# Tuning the lattice parameter c of CdTe (wurtzite) by share of Cd replaced by Al

This section determines, by PET-OMAD-S calculations in UPET 0.3.1, the share of Cd replaced by Al for which the lattice parameter c of CdTe (wurtzite) is 7.534 Å, within 0.004 Å. Runs are restricted to the settings 0, 5.56, 12.5 and 25 %.

A first calculation at 25 % gives a value of 7.238 Å. The value from the first run was too low, and that run already used an extreme setting. So the search can only go one way. 12.5 % comes next and gives 7.507 Å. The previous step fell short of the target in the correct direction. A run further on, at 0 %, yields 7.532 Å. As this is within the tolerance of the target value, no further runs were made. The search required three runs.